The task is to find which of 11 films that contain phosphorus has an electron affinity of 4.509 eV, within 0.040 eV. We calculate the electron affinity for one candidate at a time with PBE in PySCF. Before running these calculations, we relaxed all structures with PBEsol. The table below lists the band gap of each candidate, taken from earlier calculations.

| candidate | crystal structure | film | band gap (eV) |
|---|---|---|---|
| AlP(110) | zinc blende | 15.5 Å | 1.221 |
| In5As4P(11-20) | R3m | 4.3 Å | 1.604 |
| InBP2(11-20) | R3m | 5.4 Å | 0.216 |
| BP(110) | – | 10 Å, P at the surface | 0.528 |
| Al6SbAs2P3(100) | C2 | 12.0 Å | 0.879 |
| GeSnPCl(11-20) | R3m | 5.9 Å | 0.362 |
| AlInP2(11-20) | R3m | 4.0 Å | 2.090 |
| ScAlAsP(100) | Pmn2_1 | 6.1 Å | 0.887 |
| In2AsP(110) | – | 8 Å, As at the surface | 1.168 |
| In3As2P(11-20) | P3m1 | 8.5 Å | 1.043 |
| InP(110) | – | 8 Å, P at the surface | 1.340 |

We can use a trend from earlier results here. For films that contain phosphorus, those with a larger band gap mostly have a smaller electron affinity.

First we calculate InP(110) and get 3.895 eV. Too low. We pick Al6SbAs2P3(100), whose band gap is smaller at 0.879 eV, and obtain 4.513 eV. This is the one we were looking for, found after two runs.